For Si3Ge2SnC2 (Pm), we search for the biaxial strain in the (010) plane that yields a strain normal to the plane of 0.3 % within 0.1 %, running r2SCAN calculations in VASP 6.6.1. Runs are available at -1.6, -0.8, +0.8 and +1.6 % and at no other settings.

The first run, at -1.6 %, gives 0.8 %.

The search now has a value that is too high. Because a crystal that is stretched in a plane usually gets thinner across it, it turns to -0.8 %, and this run produces 0.4 %. This is within the tolerance of the target value, so the search ends.